## Setting the mean nearest-neighbour distance of HfSn2S6 (C2/m) by pressure

This search uses PBE+D3(BJ) in GPAW 26.7.0 to find out at which pressure the mean nearest-neighbour distance of HfSn2S6 (C2/m) comes to 2.542 Å, within 0.002 Å. Runs can be done only at 0, 1.5, 3, 4.5 and 6 GPa, and at no other settings.

At 1.5 GPa, the first result is 2.551 Å. 4.5 GPa comes next, because the value is too high and pressure usually brings the atoms closer together. This run gives 2.535 Å. A linear estimate from the last two runs points to about 3.2 GPa. The closest setting we can use is 3 GPa, and it gives 2.542 Å. That is within tolerance of the target, so the search stops here after three runs.